**Tuning the band gap of NiCl2 (R-3m) by biaxial strain in the (0001) plane**

This entry tracks a search for the biaxial strain in the (0001) plane that brings the band gap of NiCl2 (R-3m) to 0.576 eV, within 0.005 eV, using LDA calculations in Quantum ESPRESSO. The geometries used here come from an earlier relaxation with r2SCAN+rVV10, not with the method that produced the tabulated values. Bear in mind that we can only look at -2, -1, 0, +1 and +2 %, since those are the settings for which runs can be done here.

A first calculation at 0 % yields 0.598 eV. The value is above the target. With only one point the direction is not yet known, so we tried +1 % next and got 0.622 eV. A straight-line estimate through the last two runs lands at about −0.9 %. Since −1 % is the nearest available setting, that was run next, giving 0.573 eV. The search is finished: the result lies within the tolerance, reached in three runs.